### Selection of a crystal by volume per atom from crystals of the NiAs type

We sought, among 13 crystals of the NiAs type, a crystal with a volume per atom of 17.6 Å³ to within 0.3 Å³. Candidates were calculated one after another with SevenNet-0 using SevenNet. For all candidates, the mean atomic mass is known in advance, as listed below.

| candidate | mean atomic mass (u) |
|---|---|
| CoIr | 125.58 |
| TiS | 39.96 |
| VSe | 64.96 |
| MnSb | 88.35 |
| IrSn | 155.47 |
| CoCu | 61.24 |
| VS | 41.50 |
| NiTe | 93.15 |
| MoAs | 85.44 |
| CoTe | 93.27 |
| ZrTe | 109.41 |
| GaAs | 72.32 |
| PtSn | 156.90 |

Earlier results establish a tendency within crystals of the NiAs type: those with a higher mean atomic mass mostly have a larger volume per atom. The candidates were chosen with this in mind.

The calculation for TiS, taken first, gives 14.9 Å³. As the result falls short of the target, we turned to a crystal with a higher mean atomic mass, namely VSe (64.96 u), which yields 17.7 Å³. With 17.7 Å³, VSe meets the target of 17.6 Å³ after two runs.